This search runs through 16 crystals of space group Imm2 to find a transverse speed of sound of 2.982 km/s, allowing 0.100 km/s. Calculations with PET-OMat-S in UPET 0.3.1 are done for one crystal at a time. Earlier calculations provide the following volume per atom for the candidates.

| candidate | volume per atom (Å³) |
|---|---|
| MgZnCd2Se4 | 27.531 |
| TiNiPt | 13.983 |
| AlIn2SbAs2 | 29.685 |
| ZnCd2Hg2Te5 | 35.134 |
| ZrWN2 | 11.217 |
| W7MoN8 | 10.268 |
| Ta2AsP | 16.738 |
| Zn3TeSeS | 24.311 |
| Al2InAs2N | 20.249 |
| NbVN2 | 9.936 |
| Al2Se2S | 25.209 |
| Si9C | 18.005 |
| InB2Sb3 | 23.113 |
| NiPtMo | 13.914 |
| Ga2In3As3P2 | 25.913 |
| HfTiNbN3 | 10.854 |

For crystals of space group Imm2, earlier results indicate that the transverse speed of sound is mostly lower where the volume per atom is larger. This serves as a guide.

For the first candidate, AlIn2SbAs2, the calculated transverse speed of sound is 2.305 km/s. This is too low, so a crystal with a smaller volume per atom is next: Al2Se2S, with 25.209 Å³. It gives 2.298 km/s. The value for Al2Se2S went against the rule of thumb, away from the target. This shows that the volume per atom does not account for everything. The search carries on. Since the value is too low, the search moves to a smaller volume per atom. Al2InAs2N, with 20.249 Å³, gives 2.886 km/s. The search is complete. This crystal is the one that was looked for.